The target is a density of 7.57 g/cm³ for Ni4SiGe3 (Pm), with a tolerance of 0.01 g/cm³. The pressure is varied between runs, each calculated with PBE in VASP. At settings other than 0, 1.5, 3 and 6 GPa, no runs could be done.

A first run is made at 3 GPa. It gives 7.60 g/cm³. It is known that pressure raises the density. With the current value too high, the search therefore moves to 0 GPa, where the result is 7.45 g/cm³.

The runs at 0 GPa and 3 GPa lie on either side of the target, and 1.5 GPa is chosen between them. The calculation gives 7.53 g/cm³. Between the adjacent settings 1.5 GPa and 3 GPa the result passes the target of 7.57 g/cm³ without either value lying within the tolerance. The nearest result is that of 3 GPa, 7.60 g/cm³. Interpolating linearly, the target would be reached at about 2.4 GPa.